Using the unnamed code at the r2SCAN level, we search for the share of N replaced by Si that brings the lattice parameter c of AlIn2N3 (Cm) to 5.61 Å within 0.02 Å. We considered exclusively the values 0, 4.17, 8.33 and 16.67 %.

The first run, at 8.33 %, gives 5.72 Å. The value exceeds the target. Since a single run gives no direction, we try 16.67 % next, obtaining 5.89 Å. From a straight line through the two latest results, the target lies near 2.9 %. We use 4.17 %, the closest setting, and obtain 5.62 Å. The result agrees with the target of 5.61 Å within the tolerance, and the search is complete.

The table below collects every run reported here, ordered as carried out.

| share replaced (%) | c (Å) |
|---|---|
| 8.33 | 5.72 |
| 16.67 | 5.89 |
| 4.17 | 5.62 |